The task is to find, among 14 crystals of space group P2/m, a crystal with a maximum atomic spin moment of 1.1 μB give or take 0.2 μB. We work through the candidates one by one, using PBE+U in VASP 6.6.1.

Earlier calculations give us a starting point: the volume per atom of each candidate, shown in the table below.

| candidate | volume per atom (Å³) |
|---|---|
| Mn4PdO5 | 12.8 |
| Na4Mn7CoO16 | 11.6 |
| Na4Mn3FeO8 | 11.2 |
| GdNiSi2Ge | 17.2 |
| CoPtIr2O6 | 11.5 |
| Na5Ni9O16 | 10.4 |
| Ba4MgCr5O15 | 12.2 |
| Gd2CoNi2Si6 | 16.2 |
| Li3Ni3SiO8 | 9.0 |
| GdNiGe3 | 18.6 |
| Fe3Pb2O5 | 15.0 |
| VMn3Ag4O8 | 13.1 |
| Ba4CrPb3O12 | 15.4 |
| Mn4PtO5 | 13.3 |

We can use what earlier results tell us about crystals of space group P2/m. In these, the ones with a larger volume per atom mostly also have a larger maximum atomic spin moment, and this steers the search. Our first calculation is for Gd2CoNi2Si6, with a result of 6.9 μB. Too high. The next candidate should have a smaller volume per atom, so we pick Li3Ni3SiO8, with 9.0 Å³, and get 1.2 μB. So this crystal is the one we were searching for, and we can stop here.